### Matching the mean nearest-neighbour distance of Ca2ZnN2 (I4/mmm) to a goal through the biaxial strain in the (001) plane

We want to find the biaxial strain in the (001) plane at which Ca2ZnN2 (I4/mmm) has a mean nearest-neighbour distance of 2.039 Å, give or take 0.001 Å. To find it, we run PBEsol calculations in VASP. The available settings are limited to 0, +0.8, +1.6 and +2.4 %.

We start at 0 % and get 2.044 Å.

The value from the first run, made at one end of the range of settings, is too high. The remaining candidates all lie on one side of it. Taking +0.8 % next, we get 2.039 Å.

The result falls within the tolerance, so the search is finished after two runs.